Calculations with evGW0@r2SCAN in VASP 6.6.1 are carried out at several values of the strain along [001] under uniaxial stress until the minimum direct gap of Mg3BN3 (P4/mmm) lies within 0.008 eV of 2.360 eV. The calculations start from structures relaxed beforehand with HSE06. Results can be obtained at 0, +0.5, +1 and +1.5 % and at no other setting.

The search begins at 0 %, which gives 2.204 eV.

The search began at the end of the range. That first value was too low. So the remaining settings all lie on one side. Next comes +0.5 %, which gives 2.246 eV.

From the last two runs, a linear estimate puts the target at about +1.86 %. At +1.5 %, the nearest setting to this, the result is 2.355 eV.

That result lies within the tolerance, and the search is complete.

The runs described above are listed below in the order in which they were carried out.

```
strain (%)  minimum direct gap (eV)
0                             2.204
0.5                           2.246
1.5                           2.355
```